The net spin moment per atom of Fe3Pt (Cu3Au type) as a function of the thickness of a film with (111) faces

For Fe3Pt (Cu3Au type), the net spin moment per atom depends on the thickness of a film with (111) faces. The aim is a net spin moment per atom of 2.137 μB, within 0.005 μB. We calculate it with PBEsol in VASP 6.6.1. Calculations are available only at the following settings: 4.2, 6.4, 8.5 and 10.6 Å.

A first calculation at 6.4 Å yields 2.209 μB. The value is above the target. The direction to move is not yet known, so we try 10.6 Å. The result is 2.123 μB. Between 6.4 Å and 10.6 Å the value must pass the target. The setting 8.5 Å lies in that interval. It gives 2.138 μB. That value falls within the tolerance, and the search stops here.